The question is which of 10 crystals that contain nitrogen has a mean nearest-neighbour distance of 1.9493 Å, within 0.0400 Å. The mean nearest-neighbour distance is calculated with rVV10 in the unnamed plane-wave code, one candidate after the other.

Candidates and their known mean atomic mass:

| candidate | mean atomic mass (u) |
|---|---|
| B6AsN5 (R32) | 17.48 |
| In2NCl (P3m1) | 69.77 |
| B2SbN (P-6m2) | 39.35 |
| H5C5SN3 (P-1) | 9.94 |
| AgCSN (P2_1/m) | 41.49 |
| Al2GaB3N6 (P-6m2) | 20.01 |
| Au2Bi2PNCl2 (R3m) | 115.97 |
| CoBN2 (P-6m2) | 24.44 |
| Al2B4SbN5 (Cm) | 24.08 |
| Ga3InSbN3 (P3m1) | 60.97 |

For crystals that contain nitrogen, earlier results link the two properties. Those with a higher mean atomic mass mostly have a larger mean nearest-neighbour distance. The next candidate is chosen on this basis.

First we calculate Au2Bi2PNCl2. The mean nearest-neighbour distance is 2.5088 Å. Above the target, so we move to a lower mean atomic mass. Ga3InSbN3 has 60.97 u and gives 2.1127 Å. A straight line through the last two results points to a mean atomic mass of about 38.28 u. So B2SbN, with 39.35 u, is next. This gives 1.9448 Å. The search is complete. This is the crystal it was looking for.